I searched for the biaxial strain in the (0001) plane at which the calculated in-plane stress of GaIn3O6 (R3) equals -2.859 GPa within 0.500 GPa. All runs used PBEsol in Quantum ESPRESSO. Only a fixed set of settings could be run, namely -1.5, -0.75, +0.75 and +1.5 %.

A first run at +1.5 % resulted in 5.087 GPa. It is known that more stretching needs more tensile stress. Because the current value was too high, this pointed to -0.75 % as the next setting, and the run there gave -2.615 GPa. This falls within the tolerance, and the search was complete.